Calculations with MACE-MPA-0, performed in MACE 0.3.16, are used to determine the strain along [111] under uniaxial stress at which Li2AuSb (F-43m) attains a density of 7.584 g/cm³, to within 0.005 g/cm³. The set of settings at which calculations were possible is limited to 0, +0.8, +1.6 and +2.4 %.

Calculated at 0 %, the value is 7.685 g/cm³. The value obtained so far is too high. Since stretching a crystal usually lowers its density, the next run uses +0.8 %, which gives 7.651 g/cm³.

On a linear estimate from the last two points, the target should be reached at roughly +2.38 %. At +2.4 %, the nearest setting available, the calculation gives 7.583 g/cm³. With this result inside the tolerance, the search is complete after three runs.

A summary of all runs, in the sequence in which they were made, is provided below.

```
strain (%)  density (g/cm³)
0                     7.685
0.8                   7.651
2.4                   7.583
```